This page tracks a search: what strain along [0001] under uniaxial stress brings the maximum atomic spin moment of TiWCN (P3m1) to 0.405 μB, to within 0.004 μB? The calculations use PBE in Quantum ESPRESSO. The crystal structures used here are relaxed beforehand with PBEsol. We pick the answer from -3, -2, -1 and 0 %, because those are the only settings we can run.

Our first run uses 0 % and returns 0.424 μB.

Our first run sits at an extreme setting, and its value comes out too high. Only settings on one side remain, so we try -1 % next, which gives 0.406 μB.

With 0.406 μB at -1 %, the search ends after two runs.